Question: which of the 13 crystals of space group R3m that contain oxygen has an elastic constant C11 of 174.15 GPa, within 5.00 GPa? I calculate the elastic constant C11 with PET-OMat-S in UPET 0.3.1, one candidate at a time. The volume per atom of every candidate is known from earlier calculations. I list them here.

<table>
<tr><th>candidate</th><th>volume per atom (Å³)</th></tr>
<tr><td>Li2MnCo3O8</td><td>9.783</td></tr>
<tr><td>CrInFeO4</td><td>12.557</td></tr>
<tr><td>LiCoSeO</td><td>12.615</td></tr>
<tr><td>AlInCdO4</td><td>12.699</td></tr>
<tr><td>NaLiTa3MnO8</td><td>12.521</td></tr>
<tr><td>LaZnFeO4</td><td>14.131</td></tr>
<tr><td>Cr3PO7</td><td>11.999</td></tr>
<tr><td>YZnFeO4</td><td>12.898</td></tr>
<tr><td>Al3Fe3S4O4</td><td>13.989</td></tr>
<tr><td>FeAgSeO</td><td>15.992</td></tr>
<tr><td>LuCoNiO4</td><td>11.989</td></tr>
<tr><td>FeSbO3</td><td>13.785</td></tr>
<tr><td>LaCrFeO4</td><td>14.259</td></tr>
</table>

I go by a trend from earlier results for crystals of space group R3m that contain oxygen: the ones with a larger volume per atom mostly have a lower elastic constant C11.

1. I start with YZnFeO4: 221.18 GPa.
2. The result is too high. Next is LaZnFeO4, with a volume per atom of 14.131 Å³, which is larger. It gives 168.70 GPa.
3. Taking the last two results as a straight line, the target lies at a volume per atom near 14.003 Å³, so I calculate Al3Fe3S4O4 (13.989 Å³) next: 136.66 GPa.
4. The result for Al3Fe3S4O4 moved away from the target, against the rule of thumb, so volume per atom is not all that counts. I carry on. Since the value is too low, I pick FeSbO3, whose volume per atom is smaller at 13.785 Å³. Result: 171.94 GPa.

That is the one. I stop here.